Which biaxial strain in the (001) plane gives Cu2Pt (C2/m) a density of 13.34 g/cm³, to within 0.02 g/cm³? This is determined by calculations with MEAM in LAMMPS. Calculations are limited to 0, +1, +2 and +3 %.

The first run, at +1 %, gives 13.58 g/cm³. Stretching a crystal usually lowers its density. With the value too high, +3 % is the next setting, and it yields 13.34 g/cm³. That meets the target of 13.34 g/cm³. Search complete.